### Adjusting pressure to reach a chosen lattice parameter a in LaB6 (Pm-3m)

Goal: a lattice parameter a of 4.074 Å (tolerance 0.003 Å) for LaB6 (Pm-3m), by adjusting the pressure. Method: PBEsol in VASP. Calculations can be carried out at 0, 2, 4, 6 and 8 GPa and at no other setting.

I started at 0 GPa and obtained 4.131 Å.
So far the result is too high. It is known that pressure usually shortens the lattice parameters. On that basis I continued with 4 GPa, which gave 4.102 Å.
A straight line through the last two runs reaches the target at about 7.9 GPa. The nearest available setting is 8 GPa, which gave 4.075 Å.
The result lies within the tolerance of the target, so no further runs are needed.